# Determination of the share of As replaced by P that sets the volume per atom of InAs (zinc blende)

At which share of As replaced by P does the volume per atom of InAs (zinc blende) come to 26.145 Å³, to within 0.100 Å³? Calculations with PBEsol in VASP 6.6.1 are used to find out. Calculations are available only at the following settings: 0, 25, 50, 75 and 100 %.

The first run, at 0 %, gives 28.270 Å³. Because the first run was made at an end setting and gave a value above the target, the search can continue on one side only. The next run uses 25 % and gives 27.541 Å³.

A straight line through the last two points meets the target at about 73 %, so the next run is at 75 %, the nearest available setting. It gives 26.075 Å³. The deviation from the target is within the tolerance, which ends the search.